For HfWN2 (P-6m2), the biaxial strain in the (0001) plane is varied until the density of states near the Fermi level comes within 0.008 states/eV per atom of 0.282 states/eV per atom. All runs use r2SCAN in GPAW 26.7.0. No setting other than 0, +1.5, +3 and +4.5 % is open for a run.

The search starts at 0 %. The result there is 0.210 states/eV per atom. The first run sat at the edge of the available settings. It came out too low. Settings on only one side are left to try. The run with +3 % gives 0.327 states/eV per atom.

A straight line through the last two runs reaches the target at about +1.8 %. The nearest available setting is +1.5 %. It gives 0.281 states/eV per atom. The search ends here, after three runs. The result is within the tolerance.